Using Quantum ESPRESSO 7.5 with PBEsol, we search for the pressure that brings the minimum direct gap of SiGeO4 (P2_1) to 4.138 eV within 0.008 eV. Only the settings 0, 3, 6 and 12 GPa are admissible for the calculations.

We start at 0 GPa and obtain 4.162 eV. The first run used a setting at one end of the available range and gave a value above the target, so only settings on one side remain. The next run, at 3 GPa, gives 4.143 eV. The result is close enough to the target of 4.138 eV, so no further runs are needed.